**Search over thickness of a film with (100) faces for a prescribed density of states near the Fermi level of Zr2Au (I4/mmm)**

This search determines the thickness of a film with (100) faces that brings the density of states near the Fermi level of Zr2Au (I4/mmm) to 1.360 states/eV per atom, within 0.020 states/eV per atom. Calculations use rev-vdW-DF2 and are performed in CP2K. The crystal structures were relaxed beforehand with PBE. Runs are available only at the following settings: 5, 6.6, 8.3 and 9.9 Å.

Starting at 8.3 Å, the result is 1.013 states/eV per atom. This is below the target. One run does not show in which direction to move, so a second run is made at 6.6 Å. It gives 1.206 states/eV per atom. The target has not yet been reached in the direction of the last step, so the setting is moved further, to 5 Å. Result: 1.367 states/eV per atom. The tolerance is met. No further runs are made.